This search goes through 13 crystals of four elements to find a band gap of 2.50 eV within 0.10 eV. The calculations use PBE in GPAW, one candidate at a time. Previous calculations give the formation energy of all candidates. They are shown in the following table.

```
candidate     structure  formation energy (eV/atom)
ZnHgPbTe3          P3m1                      -0.257
PdPt3Si2Ge2          Cc                      -0.547
Cs4Ga3BSe12          P1                      -0.750
ZnCdSi2O6            R3                      -1.990
Ti3Ir3Si2Ge       P-62m                      -0.845
Ni3PdSiGe          Pmma                      -0.367
Zr2HfGeO8          P2/m                      -2.922
La2LuAlO6          P3m1                      -3.001
KHf2FeO6           Amm2                      -2.413
GaCuAsCl     I2_12_12_1                      -0.282
KMoAsCl2          P-6m2                      -0.820
Zn2CdSnO4          Amm2                      -1.125
CuSbTeSe           P3m1                      -0.047
```

Among crystals of four elements, a higher formation energy mostly goes with a smaller band gap. This is known from earlier results. We use it to choose the next candidate. The search starts with Ni3PdSiGe, which gives 0.00 eV. The value lies below the target. The next choice is La2LuAlO6, with a lower formation energy of -3.001 eV/atom. It gives 2.49 eV. The crystal therefore meets the target. No further candidates were examined.